Among 14 crystals that contain aluminium, I looked for one with a minimum direct gap of 0.802 eV to within 0.100 eV. The calculations were done with r2SCAN in VASP, one candidate at a time. For reference, these are the volumes per atom of the candidates, known from earlier calculations:

```
candidate,structure,volume per atom (Å³)
YAl2InN4,P2/m,10.896
Al4Sb2AsP,Pm,25.428
LiZr2AlO6,Pmm2,12.829
ScAl2InO6,R3,9.983
AlInB2N4,P3m1,9.313
ScAlIn2N4,P2/m,11.309
Y2Sc2AlInN6,P2/m,12.335
TiAlAgTe4,I-4,32.980
YAl3C3,P6_3/mmc,12.482
SrAl2B2O7,R32,13.971
Al3GaRu2,C2,13.762
Al2InSbAs2,Imm2,26.662
AlGa2N3,R3,11.083
AlGa4Sb5,R3m,29.002
```

What helps here is that, for crystals that contain aluminium, earlier results show a larger volume per atom mostly going with a smaller minimum direct gap. I picked candidates on that basis.

First came SrAl2B2O7. Its minimum direct gap came out at 5.278 eV.

The value is too high, so the next choice was AlGa4Sb5, whose volume per atom is larger at 29.002 Å³. It came out at 0.509 eV.

The linear estimate from the last two results is a volume per atom of about 28.079 Å³. The remaining candidate nearest to that is Al2InSbAs2, at 26.662 Å³, and it gave 0.889 eV.

That matches the target of 0.802 eV within the tolerance, so this is the crystal I was looking for. It took three runs to find it.